There are 14 crystals that contain tellurium to choose from. The aim is a band gap of 3.2 eV, within 0.1 eV. Candidates are calculated one after the other with HSE06@PBE in GPAW. The structures used here were not relaxed with the same method. Their relaxation had been done with PBE.

The following table gives one known value per candidate, the mean atomic mass.

```
candidate       structure  mean atomic mass (u)
MgZn2Cd3Hg2Te8         C2                 119.6
Zn2Pb4Te5Se            Pm                 139.7
LiNbTeO6               R3                  35.9
Mg2TeSe            P4/mmm                  63.8
Mg4TeSe2S           I-42m                  51.9
Ge2BiSbTe5             Cm                 123.8
SnPb3Te4           P4/mmm                 156.3
ReTeS               F-43m                 115.3
MgZnCdHgTe4           I-4                 114.1
In2CdTe2Se2          Aem2                 107.9
Ba2TeO               P3m1                 104.6
Pb6Te2SeS3           P2/m                 139.5
Te4Se5                 P1                 100.6
Cd10TeSe8S           C222                  95.8
```

Among crystals that contain tellurium, a higher mean atomic mass mostly goes with a smaller band gap. Earlier results show this. We use it to choose the next candidate.

1. The first crystal tried is Pb6Te2SeS3. The result is 0.5 eV.
2. This result is too low. A crystal with a lower mean atomic mass is tried next. That is Mg4TeSe2S, with a mean atomic mass of 51.9 u. It gives 3.2 eV.

The result lies within the tolerance. So this is the crystal sought.